This entry follows a search among 12 crystals of three elements for an electronic permittivity of 7.30, to within 0.20. Each candidate was calculated in turn with PBEsol in VASP 6.6.1. Earlier calculations give the following values of minimum direct gap for the candidates.

```
candidate         structure  minimum direct gap (eV)
InB3N4                P-43m                      3.4
Al3AsP2                Imm2                      1.4
YGaN2                 P-4m2                      1.7
Ca2MgSe3              P-3m1                      2.7
InHF2                P4/mmm                      2.1
SiCN2                Pmn2_1                      2.3
Sr6HfO8               Fm-3m                      3.7
HfPtGe         half-Heusler                      1.4
CaSnO3     cubic perovskite                      2.7
MgIn2S4              spinel                      1.7
RbScSe2                R-3m                      2.0
MgGa2O4              spinel                      3.3
```

Earlier results for crystals of three elements show that those with a larger minimum direct gap mostly have a lower electronic permittivity. This guides the choice of the next candidate. A first calculation for RbScSe2 yields an electronic permittivity of 6.74. That is too low, so a crystal with a smaller minimum direct gap comes next: YGaN2, with a minimum direct gap of 1.7 eV. It gives 7.19. This crystal is the one we were looking for, so the search stops here.